At which strain along [100] under uniaxial stress does the minimum direct gap of SiGe7 (Cm) come to 0.424 eV, within 0.006 eV? This is answered with calculations using r2SCAN in GPAW. The choice is limited to 0, +0.75, +1.5 and +2.25 %, because runs were possible only at these settings.

The search begins at 0 %, and the result there is 0.543 eV.

With the first run at the limit of the range and its value too high, only the settings on the far side were left to try. +0.75 % came next and gave 0.542 eV.

Going in the same direction, the next run is at +2.25 %, since the last step was not large enough. The result is 0.426 eV.

The result lies close enough to 0.424 eV to count as a match, and the search stopped here.